For Pb8Se7S (Amm2), the strain along [100] under uniaxial stress is sought at which the density equals 8.012 g/cm³ to within 0.010 g/cm³. The runs are done with rev-vdW-DF2 in Quantum ESPRESSO 7.5. The available settings are limited to -1, 0, +1 and +2 %.

A first calculation at +2 % yields 7.881 g/cm³. So far the value was too low. The next setting, +1 %, lies on the side indicated by the fact that stretching a crystal usually lowers its density. Its result was 7.949 g/cm³.

By a straight line through the two latest values, the target lies at about +0.1 %. At 0 %, the nearest setting, the result is 8.018 g/cm³. The target of 8.012 g/cm³ is met within the tolerance, and the search is complete.